This section looks for the share of Ge replaced by Si at which the density of Ge4Sn (C2/m) is 5.2 g/cm³, within 0.1 g/cm³. All runs use r2SCAN in the unnamed code. The accessible settings are limited to 0, 12.5, 50, 87.5 and 100 %, and no intermediate values can be run.

Starting at 87.5 %, the result is 3.7 g/cm³. This is too low, and one run does not show which way to go, so a second run is made at 12.5 %. It gives 5.2 g/cm³. The search is complete, since this value is within the tolerance.